To find a crystal with a bulk modulus of 49.60 GPa, within 6.00 GPa, among 15 crystals of three elements, we calculate the bulk modulus of the candidates one by one, with PET-OMat-S in UPET. The table below gives the volume per atom of the candidates, as found in earlier calculations.

\begin{tabular}{lr}
\hline
candidate & volume per atom (Å³) \\
\hline
Mn3GaC (Pm-3m) & 10.997 \\
TaNbMo2 (Heusler) & 16.897 \\
Ti3TaSi4 (Pmmm) & 15.035 \\
NiCu3Pt2 (P-3m1) & 13.149 \\
BaSnO3 (cubic perovskite) & 14.702 \\
Al5Sb4P (Imm2) & 28.045 \\
Pt6SiGe3 (C2/m) & 16.204 \\
Sc7AlN8 (P2/m) & 11.180 \\
Si2Ge2Sn (R3m) & 24.718 \\
Si4GeSn3 (Fmm2) & 26.131 \\
Co2CuAg (P2/m) & 12.923 \\
Ru4SbP (P4mm) & 15.525 \\
Sc4Al3Ru (Im-3m) & 18.453 \\
Al2SbAs (Pmn2\_1) & 26.681 \\
InPd2Sn (P4/mmm) & 18.561 \\
\hline
\end{tabular}

For crystals of three elements, earlier results suggest that where the volume per atom is larger, the bulk modulus is mostly lower. That points us toward the next candidate. First we calculate Si4GeSn3 and obtain 56.90 GPa. Too high. The next candidate, Al2SbAs, has a larger volume per atom of 26.681 Å³ and gives 56.95 GPa. Al2SbAs did not behave as the rule of thumb predicts, since its result moved away from the target. So the volume per atom is not everything, and we continue. We are above the target, so we move to a larger volume per atom and take Al5Sb4P (28.045 Å³). The result is 53.14 GPa. The search is complete after three runs, since this crystal meets the requirement.